Finding the biaxial strain in the (001) plane that gives Pb2SeS (P4/nmm) a target in-plane stress

The goal is an in-plane stress of -1.188 GPa, within 0.200 GPa, for Pb2SeS (P4/nmm), and the setting we vary is the biaxial strain in the (001) plane. All runs use PET-MAD-S 1.6 in UPET. Because runs can only be done at -1.5, -0.75, +0.75 and +1.5 %, the question has to be settled at one of these settings.

A first run at +1.5 % comes out at 1.813 GPa.
Our current value is too high. Physics points the way here: more stretching needs more tensile stress. Following that, we moved to +0.75 % and obtained 0.952 GPa.
The change was in the right direction but not large enough, so the next run at -0.75 % goes further and gives -1.052 GPa.
That is close enough to the target of -1.188 GPa, and no further runs are needed.